Searching crystals that contain molybdenum for a target maximum zone-centre phonon frequency without LO shift

I looked for a crystal among 13 crystals that contain molybdenum with a maximum zone-centre phonon frequency without LO shift of 317.29 cm⁻¹, give or take 20.00 cm⁻¹. Each candidate was calculated in turn with MACE-MPA-0 in MACE. For each candidate, the mean nearest-neighbour distance from earlier calculations is as follows.

```
candidate          mean nearest-neighbour distance (Å)
AgMo (R-3m)                                       2.77
HfWMoC2 (R3m)                                     2.15
La2MoN2O2 (P-6m2)                                 2.29
MoP (I4_1md)                                      2.42
Zr2Ti2MoC5 (R3m)                                  2.23
VMoB4 (Pmmm)                                      1.93
NbAl6Mo2 (C222)                                   2.66
RuWMoO8 (Cm)                                      1.88
W2Mo2Si7Ge (Pm)                                   2.60
ZrMoN2 (R-3m)                                     2.24
Ta5CoMo4 (P4/mmm)                                 2.76
Zr2MoN3 (Immm)                                    2.25
MnMoB2 (I4_1md)                                   2.03
```

Among crystals that contain molybdenum, a larger mean nearest-neighbour distance has mostly gone with a lower maximum zone-centre phonon frequency without LO shift in earlier results, so I let that guide which candidate to try.

For La2MoN2O2, the first one I calculated, the maximum zone-centre phonon frequency without LO shift is 490.40 cm⁻¹.

To bring the value down I chose W2Mo2Si7Ge, with a larger mean nearest-neighbour distance (2.60 Å). It gives 390.91 cm⁻¹.

Above the target, so I went to a larger mean nearest-neighbour distance. NbAl6Mo2 (2.66 Å) gives 307.44 cm⁻¹.

This crystal fits the target within the tolerance, and I stopped the search after three runs.